# Finding the biaxial strain in its plane for a target minimum direct gap in ZnWO4 (single layer)

The task is to find the biaxial strain in its plane that gives ZnWO4 (single layer) a minimum direct gap of 3.59 eV. The result may differ from the target by 0.01 eV. Each run uses PBEsol in GPAW. The available settings are limited to -1, 0, +1 and +2 %.

At −1 %, the first run gives 3.72 eV.

With the starting setting at the edge of what is available and its result above the target, the search can only proceed in one direction. It moves to 0 %, where the calculation returns 3.65 eV.

A straight line through the two latest runs suggests about +0.9 %. The run is made at +1 %, the closest available setting. It gives 3.59 eV.

This is within the tolerance of the target. The search stops here.